Here the target is a minimum optical phonon frequency of 146.73 cm⁻¹ for Al2NiCu (P4/mmm), within 0.60 cm⁻¹, and the quantity we vary is the biaxial strain in the (001) plane. Calculations are done with PW91 in SIESTA. Keep in mind that calculations are available only at 0, +1.2, +2.4 and +3.6 %, so the answer has to be one of these settings.

The first run, at 0 %, gives 134.12 cm⁻¹. A value that is too low at an extreme setting leaves only one direction open. Accordingly, +2.4 % was examined next, and it gave 140.44 cm⁻¹. We moved in the right direction but fell short, so the next run is at +3.6 %, further on. It gives 146.33 cm⁻¹. The result lies within the tolerance, and we are done.